Take 13 crystals that contain gallium. We're looking for a minimum direct gap of 2.60 eV, to within 0.08 eV. We compute one candidate at a time, with r2SCANh in VASP. Structures first, then these numbers. The structures were relaxed with PBEsol. First, the mean atomic mass. We already have it for all of them:

| candidate | mean atomic mass (u) |
|---|---|
| AlGa2As2P (Imm2) | 57.9 |
| Ga2InSb3 (R3) | 103.3 |
| GaInP2 (P3m1) | 61.6 |
| AlGa2SbAs2 (Imm2) | 73.0 |
| GaB2P3 (Imm2) | 30.7 |
| YScGaN3 (P3m1) | 40.9 |
| GaP (wurtzite) | 50.3 |
| GaAs (zinc blende) | 72.3 |
| GaB2As3 (Imm2) | 52.7 |
| InGaZnO4 (R3m) | 44.8 |
| GaInCu2O4 (P2/m) | 47.0 |
| GaAgHg2Te4 (I-4) | 136.1 |
| GaInSbP (P3m1) | 84.3 |

We look at earlier results for crystals that contain gallium. Those with a higher mean atomic mass mostly show a smaller minimum direct gap. So we choose with that in mind.

For YScGaN3, the minimum direct gap is 2.91 eV. That's our starting point.

Too high. So next we want a higher mean atomic mass. That's GaP, at 50.3 u. It gives 2.29 eV.

A linear estimate from the last two results says: mean atomic mass near 45.6 u. The nearest candidate left is InGaZnO4, with 44.8 u. Result: 2.62 eV.

So this is the crystal we were looking for.